To see where the maximum zone-centre phonon frequency without LO shift of AlGaCo2 (P4/mmm) comes to 376 cm⁻¹ within 2 cm⁻¹, I varied the biaxial strain in the (110) plane and calculated each case with PET-MAD-S 1.6 in UPET 0.3.1. I can't choose the setting freely. The runs can be done at -1, 0, +1 and +2 % and at no other values.

Starting at 0 %, I got a value of 386 cm⁻¹. Since the value was too high and one run says nothing about the direction, I checked −1 % too and found 398 cm⁻¹.

A straight line through the last two runs reaches the target at about +0.8 %. The nearest setting I could use was +1 %, and it gave 376 cm⁻¹. That falls within the tolerance, so I did not need further runs. It took three runs in all.